For BN (wurtzite), the aim is a mean nearest-neighbour distance of 1.569 Å, within 0.001 Å. The question is what biaxial strain in the (11-20) plane gets there, and PET-OMat-S calculations in UPET answer it. The calculations can only be run at a fixed set of settings: -1.6, -0.8, 0, +0.8 and +1.6 %.

To begin with, a calculation at 0 % yields 1.566 Å.

The result so far is too low, and physics points the way: stretching a crystal usually moves its atoms apart. Moving accordingly to +1.6 % gives 1.572 Å.

A straight line through the last two runs reaches the target at about +0.80 %. The nearest available setting is +0.8 %, which gives 1.569 Å.

With that, the target of 1.569 Å is met within the tolerance after three runs.

Here are all of those runs side by side, in the order in which they were carried out.

```
strain (%)  mean nearest-neighbour distance (Å)
0                                         1.566
1.6                                       1.572
0.8                                       1.569
```